The task: find the biaxial strain in the (001) plane at which NaFeO2 (C2/m) has a volume per atom of 10.24 Å³, to within 0.03 Å³. We compute with PBEsol in VASP. Only -2, -1, 0, +1 and +2 % are available as settings for the runs.

We start at 0 % and obtain 10.39 Å³. We know that stretching a crystal usually gives it more volume. With the current value too high, this points to -2 %, which yields 10.07 Å³. Through the last two results, a straight line hits the target near -0.9 %. At -1 %, the nearest setting we can use, we get 10.24 Å³. With this run the target 10.24 Å³ is met within the tolerance. The search is complete after three runs.

The following table collects the runs in the sequence in which they are carried out.

| strain (%) | volume per atom (Å³) |
|---|---|
| 0 | 10.39 |
| -2 | 10.07 |
| -1 | 10.24 |